Calculations with PBE in VASP were used to find the strain along [111] under uniaxial stress giving ZnS (zinc blende) a uniaxial stress of 0.8 GPa, within 0.2 GPa. No runs were possible between or beyond the listed settings, which were -1.5, -0.75, +0.75 and +1.5 %.

The run at -1.5 % came first and gave -1.7 GPa.

The value so far was too low. Since more stretching needs more tensile stress, the next run used +0.75 %, which gave 0.8 GPa.

This was close enough to 0.8 GPa, and the search was closed after two runs.